### Searching among crystals of space group C2/m for a given formation energy

This section seeks, among 10 crystals of space group C2/m, a crystal whose formation energy equals −0.6425 eV/atom to within 0.1000 eV/atom, with each candidate calculated in turn using PBEsol as implemented in the unnamed code.

For each of the candidates, the mean nearest-neighbour distance is known from previous calculations, as summarised in the table that follows.

```json
[
  {"candidate": "Ti4Mo3N7", "mean nearest-neighbour distance (Å)": 2.0763},
  {"candidate": "TaAlO4", "mean nearest-neighbour distance (Å)": 1.8657},
  {"candidate": "SiGePb", "mean nearest-neighbour distance (Å)": 2.4968},
  {"candidate": "Ni8PtRu3", "mean nearest-neighbour distance (Å)": 2.5043},
  {"candidate": "FeCo2Ni3", "mean nearest-neighbour distance (Å)": 2.4284},
  {"candidate": "CoAu2Rh", "mean nearest-neighbour distance (Å)": 2.7026},
  {"candidate": "GeSn2Te2Se2", "mean nearest-neighbour distance (Å)": 2.8379},
  {"candidate": "LiTa2AgTe6", "mean nearest-neighbour distance (Å)": 2.7775},
  {"candidate": "MgTiO3", "mean nearest-neighbour distance (Å)": 1.8940},
  {"candidate": "NbGaO4", "mean nearest-neighbour distance (Å)": 1.8837}
]
```

Earlier results for crystals of space group C2/m show that those with a larger mean nearest-neighbour distance mostly have a higher formation energy, and this trend guides the choice of candidates.

The first candidate is Ni8PtRu3, and its formation energy is calculated to be 0.1420 eV/atom. Since this is too high, a crystal with a smaller mean nearest-neighbour distance is taken next: FeCo2Ni3, with a mean nearest-neighbour distance of 2.4284 Å, which gives −0.0241 eV/atom. Drawing a straight line through the two most recent results places the target near a mean nearest-neighbour distance of 2.1458 Å, so Ti4Mo3N7, the closest of those left at 2.0763 Å, is calculated next and yields −1.2824 eV/atom. Across the three runs carried out, no crystal met the requirement. The guiding rule and the values already obtained indicate that the desired mean nearest-neighbour distance should lie between 2.0763 Å and 2.4284 Å, and because none of the untried candidates falls inside these bounds, the search was brought to an end. The nearest value was found for FeCo2Ni3, namely −0.0241 eV/atom.